Target for this search: a surface energy of 0.595 J/m², within 0.040 J/m², among 12 films that contain indium. Candidates are calculated in turn with PBEsol in VASP. Earlier calculations already provide mean nearest-neighbour distance for all candidates, summarised in this table.

```
candidate,crystal structure,film,mean nearest-neighbour distance (Å)
ScIn2Cu3O6(010),C2/m,9.8 Å,1.889
In2AsP(110),I-42d,4.2 Å,2.518
Al2InAs3(100),I-4m2,6.2 Å,2.493
MgAlInO4(11-20),R3m,4.9 Å,1.901
GaInN2(010),Cm,10.1 Å,1.959
InSb2P3(11-20),P-6m2,6.9 Å,2.504
In2SbAs(11-20),P3m1,8.9 Å,2.666
InPdSn2(11-20),P-3m1,4.5 Å,2.697
In5BiSb4(100),Imm2,9.3 Å,2.824
In2O3(0001),R-3c,4.8 Å,2.032
Ga3In2SbAs4(11-20),R3m,6.3 Å,2.502
ScGa2InO6(10-10),P-3m1,8.6 Å,1.950
```

For films that contain indium, earlier results indicate that surface energy mostly falls where mean nearest-neighbour distance is larger. The search uses this to pick candidates. The search begins with ScIn2Cu3O6(010), which gives 0.950 J/m². Too high. Next is In2O3(0001), whose mean nearest-neighbour distance of 2.032 Å is larger, with a result of 1.251 J/m². Against the rule of thumb, In2O3(0001) lands further from the target, which shows that mean nearest-neighbour distance alone does not decide. The search continues. Since the result is too high, In2AsP(110) is chosen next for its larger mean nearest-neighbour distance of 2.518 Å, and it gives 0.504 J/m². Next, Al2InAs3(100) is chosen, since its mean nearest-neighbour distance of 2.493 Å lies nearest to the 2.459 Å given by a straight line through the last two results. It gives 0.761 J/m². Since the result is above the target, InSb2P3(11-20) is chosen next for its larger mean nearest-neighbour distance of 2.504 Å. Its result is 0.274 J/m². The value lies below the target. A candidate with a smaller mean nearest-neighbour distance is needed. Ga3In2SbAs4(11-20), at 2.502 Å, gives 0.585 J/m². Being within the tolerance, this crystal concludes the search.